**Screening crystals of the Cu3Au type by elastic constant C44**

The task is to find which of 13 crystals of the Cu3Au type has an elastic constant C44 of 41.49 GPa, within 7.00 GPa. The elastic constant C44 is calculated for one candidate at a time, with r2SCAN in VASP 6.6.1. Earlier calculations give the mean nearest-neighbour distance of each candidate. The table lists them.

| candidate | mean nearest-neighbour distance (Å) |
|---|---|
| Fe3As | 2.62 |
| VRu3 | 2.67 |
| Pt3Ru | 2.76 |
| InPd3 | 2.83 |
| AuRh3 | 2.75 |
| Pd3Ru | 2.74 |
| TaIr3 | 2.76 |
| Mn3Sn | 2.87 |
| NiHg3 | 2.99 |
| YTl3 | 3.35 |
| ScGa3 | 2.88 |
| La3Sn | 3.57 |
| VAu3 | 2.89 |

The candidates are crystals of the Cu3Au type. For such crystals of the Cu3Au type, earlier results link a larger mean nearest-neighbour distance with a lower elastic constant C44 in most cases. The choice relies on this link.

The first candidate is La3Sn. Its elastic constant C44 comes out at 29.00 GPa. This lies below the target. The search moves to a smaller mean nearest-neighbour distance. The candidate is YTl3 (3.35 Å), and it gives 20.90 GPa. With YTl3, the result drifted away from the target. So the mean nearest-neighbour distance is only a rough guide. The search goes on. To bring the value up, we go to a crystal with a smaller mean nearest-neighbour distance: NiHg3, at 2.99 Å. This gives 7.31 GPa. The value for NiHg3 lies further off than before. Other things besides the mean nearest-neighbour distance matter. The search proceeds. Since the result lies below the target, I choose a candidate with a smaller mean nearest-neighbour distance. It is Mn3Sn (2.87 Å), and the result is 58.48 GPa. The last two results define a straight line. It reaches the target at a mean nearest-neighbour distance of roughly 2.91 Å. VAu3, at 2.89 Å, is the nearest remaining crystal. It yields 37.58 GPa. The match is found. The search ends here, after five runs.